To see at which strain along [001] under uniaxial stress SiGeSn2 (Pm) attains a volume per atom of 27.879 Å³, within 0.020 Å³, we run a sequence of calculations with MACE-MPA-0 in MACE 0.3.16. The calculations are limited to a fixed set of settings, namely -3, -2, -1 and 0 %, and no values in between are available.

The first run, at −2 %, gives 27.974 Å³.
The value so far is too high. Since stretching a crystal usually gives it more volume, the next setting should lie on the side this indicates, and so we take −3 %, which gives 27.877 Å³.
That lies within the tolerance of the target, so the search ends here.